### The strain along [001] under uniaxial stress at which AlInAsP (Pmm2) reaches a target volume per atom

Calculations with PBEsol in GPAW were used to find the strain along [001] under uniaxial stress at which AlInAsP (Pmm2) has a volume per atom of 23.992 Å³, within 0.006 Å³. Runs can be performed at -0.5, 0, +0.5 and +1 %, and at no other setting.

The first run, at +1 %, gave 24.063 Å³. So far the result is too high. It is known that stretching a crystal usually gives it more volume. The search therefore moves to 0 %. There the value is 23.988 Å³. With 23.988 Å³ at 0 %, the target was reached.